Task: pick out, from 9 sheets that contain molybdenum, one with an ionisation energy of 4.95 eV (within 0.04 eV). The ionisation energy comes from LDA runs in SIESTA 5.4.2, one crystal per run.

We start from known values. Earlier calculations give the band gap listed here for each candidate.

| candidate | form | band gap (eV) |
|---|---|---|
| WMoSe4 | 2 layers | 1.197 |
| W2MoSe6 | single layer | 1.629 |
| MoS2 | parallel, S over S | 1.586 |
| WMoSe2S2 | single layer | 1.739 |
| NbReMo2S8 | single layer | 1.679 |
| Mo2Se3S | 2 layers | 0.941 |
| WMoS4 | 3 layers | 0.927 |
| MoSe2 | parallel, Se over Se | 1.466 |
| W2MoTe6 | single layer | 1.162 |

Earlier results for sheets that contain molybdenum show a pattern. Those with a larger band gap mostly have a higher ionisation energy. This guides our choice.

1. Our first choice is WMoSe2S2. The calculation gives 5.75 eV.
2. Too high. The next candidate should have a smaller band gap. We take W2MoTe6 (1.162 eV), which gives 4.98 eV.

So this crystal is the one sought. We stop here.